Which of 10 crystals of three elements has a band gap of 1.4 eV, to within 0.1 eV? We calculate the band gap one candidate at a time with GLLB-SC in GPAW 26.7.0. The structures used here come from an earlier relaxation with PBE. For guidance, the table below gives the known mean atomic mass of each candidate.

| candidate | mean atomic mass (u) |
|---|---|
| Mg7SiN6 (Ibam) | 20.2 |
| SnSiO4 (Cmmm) | 35.1 |
| MgSiSb2 (Pna2_1) | 74.0 |
| Zn3Se2S (Imm2) | 64.4 |
| Sc3InN4 (C2/m) | 38.2 |
| Zn7HgS8 (P3m1) | 57.2 |
| Al3SbAs2 (P3m1) | 58.8 |
| Sr2SCl2 (Ibam) | 55.6 |
| YInN2 (I4_1/amd) | 57.9 |
| Ca2PF (R-3m) | 32.5 |

Earlier work on crystals of three elements shows that their band gaps mostly fall as their mean atomic masses grow, so the mean atomic mass of a candidate is a fair guide to its band gap.

For Sc3InN4, the first candidate, the band gap is 2.6 eV. We need a lower value, so we choose Sr2SCl2 with its higher mean atomic mass of 55.6 u. It gives 6.6 eV. This goes against the rule of thumb, since Sr2SCl2 moved away from the target. The mean atomic mass is clearly not the only factor, and the search goes on. We need a lower value, so we choose MgSiSb2 with its higher mean atomic mass of 74.0 u. It gives 1.4 eV. This is the crystal we were after, which ends the search after three runs.